This section seeks the biaxial strain in the (0001) plane that brings the electronic permittivity of ZnS (P6_3mc) to 6.055 within 0.003, using a series of PBEsol calculations in VASP. The set of settings at which calculations were possible is limited to -4.5, -3, -1.5 and 0 %.

At 0 %, the initial run yields 6.047. A value that is too low at an extreme setting leaves only one direction open. Accordingly, −3 % was examined next, and it gave 6.085. Between −3 % and 0 % the value passes through the target. A calculation at −1.5 %, inside this range, gives 6.054. The result is therefore within the tolerance, and the search concludes.